For CdO (rock salt), the strain along [001] under uniaxial stress is sought at which the band gap equals 0.58 eV to within 0.01 eV. The calculations employ HSE03 and were run in VASP 6.6.1. The structures used here were relaxed beforehand with r2SCAN. Runs are possible at 0, +0.75, +1.5 and +2.25 % and at no other settings.

The initial run was made at 0 % and produced 0.65 eV. The first run used the setting at one end of the range, and its value came out too high. That leaves only the settings on one side, so +0.75 % is tried next. It gives 0.62 eV. On a straight-line estimate through the last two results, the target lies at about +1.75 %. The next run was therefore made at +1.5 %, the nearest possible setting, and gave 0.58 eV. The search is therefore complete, having required three runs in total.